The aim is to find, among 13 crystals of three elements, one with a band gap of 2.71 eV ± 0.10 eV. Candidates are calculated one by one with PBEsol+D3 in SIESTA 5.4.2. All structures had first been relaxed using PBEsol.

The candidates and their known mean atomic mass are listed here.

| candidate | structure | mean atomic mass (u) |
|---|---|---|
| ZnSiO3 | Imm2 | 28 |
| SiSnC2 | R3m | 43 |
| GaBiO3 | R3c | 65 |
| MgCd3S4 | P2_1/m | 61 |
| NaBiS2 | P4/mmm | 74 |
| Al5As4P | Cm | 47 |
| LiPN2 | I-42d | 16 |
| Cd7HgSe8 | Cm | 101 |
| AuBiS2 | R-3m | 118 |
| GaInO3 | C2/m | 47 |
| Al2InN3 | P3m1 | 35 |
| SrCaO4 | C2/m | 32 |
| BaCaO4 | P2_1/c | 40 |

For crystals of three elements, a higher mean atomic mass mostly goes with a smaller band gap. The choice of candidate follows this. The search begins with MgCd3S4. The calculated band gap is 0.51 eV. This is too low. A crystal with a lower mean atomic mass is next: LiPN2, with 16 u. It gives 3.57 eV. The linear estimate for the mean atomic mass is about 29 u. ZnSiO3 comes closest among the remaining candidates, at 28 u. Result: 2.65 eV. This crystal matches the target. No further candidates are needed.